# A hunt through crystals of space group P3m1 for a given band gap

The search covers 13 crystals of space group P3m1. The goal is a band gap of 1.61 eV, within 0.06 eV. One by one, candidates get a G0W0@PBE calculation in VASP 6.6.1. The structures themselves were not relaxed here. That was done before, with PBEsol.

We already know the mean atomic mass of all candidates. Here it is.

```
candidate,mean atomic mass (u)
Al4SbAs3,56.8
AlGaIn2P4,56.3
ScB3N4,16.7
Si3SnC4,31.4
NaSbTe2,100.0
CaZnTeSe,78.0
Al2Ga3InN6,38.5
Zn3TeSeS,72.5
MgZnAsI,72.9
ZnCdSe2,83.9
ScGa2InO6,39.5
ScB2N3,18.1
Al2InAsP2,50.9
```

Earlier results for crystals of space group P3m1 show a pattern. Those with a higher mean atomic mass mostly have a smaller band gap. This guides the choice of the next candidate.

The first candidate is ScB2N3. Its band gap comes out at 2.34 eV. The result is above the target. We turn to a crystal with a higher mean atomic mass: ScGa2InO6, at 39.5 u. Its result is 3.35 eV. The result for ScGa2InO6 moved away from the target, against the rule of thumb. So the mean atomic mass is not all that counts. The search goes on. To bring the value down, we need a higher mean atomic mass. NaSbTe2 has 100.0 u and gives 0.61 eV. A linear estimate points to a mean atomic mass near 77.9 u. The nearest remaining candidate is CaZnTeSe, with 78.0 u. Its result is 2.47 eV. Draw a straight line through the last two points. It reaches the target at a mean atomic mass of roughly 88.2 u. ZnCdSe2, at 83.9 u, is the closest match left. It gives 1.59 eV. The result is within the tolerance of the target value. This crystal is the answer.